### Finding the biaxial strain in the (001) plane at which WO2 (rutile) reaches a target strain normal to the plane

Which biaxial strain in the (001) plane gives WO2 (rutile) a strain normal to the plane of 1.7 %, within 0.3 %? Runs with LDA in VASP are carried out until this is settled. The setup permits calculations at -3, -1.5, +1.5 and +3 %, and no other values can be chosen.

Starting at +3 %, the value comes out as -1.5 %. It is known that a crystal that is stretched in a plane usually gets thinner across it. With the present value too low, the search therefore continues with +1.5 %, and the result is -0.9 %. Since the previous step did not go far enough, the search continues at -1.5 %, with the result 1.1 %. A straight line through the last two runs reaches the target at about -2.4 %. The nearest available setting is -3 %, which gives 2.6 %. The search ends without a setting that meets the tolerance. Between the neighbouring settings -3 % and -1.5 % the result passes the target of 1.7 %, yet both results lie outside the tolerance. The best available is -1.5 %, which gives 1.1 %, and a straight-line estimate puts the target at about -2.1 %.